**Exercise: adjusting the biaxial strain in the (001) plane to set the minimum direct gap of Si3Ge3N8 (Imm2)**

At what biaxial strain in the (001) plane does the minimum direct gap of Si3Ge3N8 (Imm2) reach 2.001 eV, to within 0.008 eV? We answer this with calculations using PBEsol in SIESTA. Calculations can only be run at the following settings: -2, -1, 0, +1 and +2 %.

Starting at 0 %, we obtain 1.956 eV. The value is too low. A second run, at +1 %, is needed to see which direction helps, and it gives 1.938 eV.

From a straight line through the two most recent points, the target lies near -2.5 %. At -2 %, the nearest available setting, the result is 1.999 eV. The run at -2 % gives 1.999 eV, close enough to 2.001 eV. The search is complete after three runs.

The table below lists every run described above, in the order in which they were carried out.

| strain (%) | minimum direct gap (eV) |
|---|---|
| 0 | 1.956 |
| 1 | 1.938 |
| -2 | 1.999 |